### In search of the right strain along [110] under uniaxial stress: the minimum direct gap of BaTiO3 (cubic perovskite)

Calculations with PBEsol, performed in GPAW 26.7.0, are used to locate the strain along [110] under uniaxial stress at which BaTiO3 (cubic perovskite) has a minimum direct gap of 1.71 eV, within 0.01 eV. The geometries were not optimised in these calculations but taken from an earlier relaxation with PBE. Calculations are available only at the following settings: -2.4, -1.6, -0.8 and 0 %.

An initial run is made at 0 %, and it gives 1.85 eV. Since the first run already used an extreme setting and its result came out too high, there was no choice about the direction of the next step. That step was −1.6 %, with a result of 1.76 eV.

On a linear estimate from the last two runs, the target lies near −2.49 %. The nearest setting on offer is −2.4 %, with a result of 1.71 eV. The result falls within the tolerance, which concludes the search.